The question is which of 10 crystals that contain zinc has a band gap of 0.818 eV, within 0.050 eV. We calculate the band gap one candidate at a time with PW91 in FLEUR MaX-R8.1. The geometries were taken as relaxed with PBEsol, a different method from the one used for these results. Each candidate's mean atomic mass is known beforehand and is listed here.

| candidate | structure | mean atomic mass (u) |
|---|---|---|
| Mg2ZnCdO4 | P4/mmm | 36.3 |
| ZnGeP2 | I-42d | 50.0 |
| ZnCu2SnSe3S | Cm | 72.5 |
| ZnPbS2 | P-6m2 | 84.2 |
| ZnO | wurtzite | 40.7 |
| SrZn2As2 | P-3m1 | 73.6 |
| ZnCu | P4mm | 64.5 |
| NaZnSb | P4/nmm | 70.0 |
| ZnSnP2 | I-42d | 61.5 |
| ZnSnO3 | R-3 | 46.4 |

Among crystals that contain zinc, those with a higher mean atomic mass mostly have a smaller band gap, judging by earlier results. That shapes which candidate we try. First up is SrZn2As2, with a band gap of 0.334 eV. Too low. Next is ZnSnP2, whose mean atomic mass is lower at 61.5 u, and it gives 0.838 eV. That matches the target of 0.818 eV, and the search ends with this crystal.